# Identifying, among crystals of space group P-6m2, a crystal of given band gap

Among 8 crystals of space group P-6m2, one with a band gap of 0.370 eV to within 0.020 eV is sought. Candidates are calculated one after another, using PBEsol+SOC in VASP.

Earlier calculations give the following values of mean nearest-neighbour distance for the candidates.

| candidate | mean nearest-neighbour distance (Å) |
|---|---|
| Mg4As2Te | 2.5847 |
| Mo2BAs | 2.3391 |
| NbAlC2 | 2.1777 |
| Mg4As2S | 2.4998 |
| NbWC2 | 2.2063 |
| TaNbC2 | 2.2586 |
| SiGe | 2.3829 |
| Mg4As2Se | 2.5402 |

Among crystals of space group P-6m2, a larger mean nearest-neighbour distance has in earlier results mostly gone with a larger band gap, and the choice is made accordingly.

Starting with Mo2BAs, the calculated band gap is 0.000 eV. The result is too low. The next candidate therefore has a larger mean nearest-neighbour distance: Mg4As2Te, at 2.5847 Å, which gives 0.677 eV. From the last two results, a linear estimate locates the target at a mean nearest-neighbour distance of about 2.4733 Å. Mg4As2S, at 2.4998 Å, is the closest candidate left and gives 0.465 eV. The result is too high. The next candidate therefore has a smaller mean nearest-neighbour distance: SiGe, at 2.3829 Å, which gives 0.185 eV. The search concludes with no crystal identified. By the guiding rule and the values obtained in four runs, the mean nearest-neighbour distance of the wanted crystal should lie between 2.3829 Å and 2.4998 Å. Among the candidates not yet tried, none has a mean nearest-neighbour distance in that range. Of the results, Mg4As2S came closest, at 0.465 eV.